We seek the biaxial strain in the (100) plane at which the density of ScVSiGe (Pmc2_1) reaches 5.245 g/cm³ within 0.008 g/cm³, using calculations with PET-MAD-S 1.6 in UPET. Runs exist for -2.4, -1.6, -0.8 and 0 % and for no other setting.

The calculation at 0 % comes first and gives 5.144 g/cm³.

-0.8 % is chosen next because the value is too low and stretching a crystal usually lowers its density. It gives 5.196 g/cm³.

A linear estimate from the last two runs puts the target at about -1.55 %. The nearest setting available is -1.6 %, which gives 5.248 g/cm³.

This is within tolerance of the target, and the search ends.